We want the mean nearest-neighbour distance of GaInAsP (P3m1) to be 2.447 Å, within 0.002 Å. The question is which pressure gives this. Calculations with PBEsol in VASP answer it. The runs can be done at 0, 1, 2, 3 and 4 GPa. No other settings are possible.

The first setting is 1 GPa. The value there is 2.459 Å. We have a value that is too high. It is known that pressure usually brings the atoms closer together. This points to 3 GPa as the next setting. That run gives 2.436 Å. The last two runs define a straight line. On it, the target lies at roughly 2.0 GPa. The closest setting we can use is 2 GPa, which gives 2.447 Å. This value is close enough to the target of 2.447 Å. The search stops here.

For reference, the runs are listed below in the order in which they were made.

```
pressure (GPa)  mean nearest-neighbour distance (Å)
1                                             2.459
3                                             2.436
2                                             2.447
```